## Strain along [0001] under uniaxial stress required for a target density of TiTa2C3 (P-3m1)

The strain along [0001] under uniaxial stress is sought at which TiTa2C3 (P-3m1) has a density of 11.52 g/cm³ within 0.01 g/cm³. Each run is a PBE calculation in GPAW. The accessible settings are limited to -3.6, -2.4, -1.2 and 0 %.

A first run at 0 % yields 11.31 g/cm³. The value so far is too low. Since stretching a crystal usually lowers its density, the next setting is -2.4 %, which gives 11.45 g/cm³.

A linear estimate from the last two runs puts the target near -3.6 %. The closest setting available is -3.6 %, which gives 11.52 g/cm³. The target 11.52 g/cm³ is met within the tolerance, which ends the search after three runs.